Searching among crystals of space group I-4m2 for a chosen mean nearest-neighbour distance

The search here runs through 12 crystals of space group I-4m2, looking for a mean nearest-neighbour distance of 2.983 Å within 0.050 Å. Each candidate is calculated in turn with PBE, using the unnamed plane-wave code.

Each candidate comes with a known mean atomic mass, shown in the following table.

| candidate | mean atomic mass (u) |
|---|---|
| InSn | 117 |
| CsRbHgPdI6 | 129 |
| Cd2HgSe2S | 103 |
| GaInGeSe4 | 82 |
| ZrHfSi2O8 | 38 |
| Si9Ge | 33 |
| GdYV2O8 | 40 |
| Si4SnC5 | 29 |
| HfSi2GeO8 | 36 |
| Ga2InAs3 | 80 |
| HfSi2SnO8 | 40 |
| KAlF4 | 24 |

A useful pattern holds for crystals of space group I-4m2 in earlier results: a higher mean atomic mass mostly comes with a larger mean nearest-neighbour distance. Starting with GdYV2O8, the calculation gives 1.824 Å. Below the target, then. Next in line is CsRbHgPdI6, chosen for its higher mean atomic mass of 129 u, and it gives 2.998 Å. This crystal fits, and the search ends here.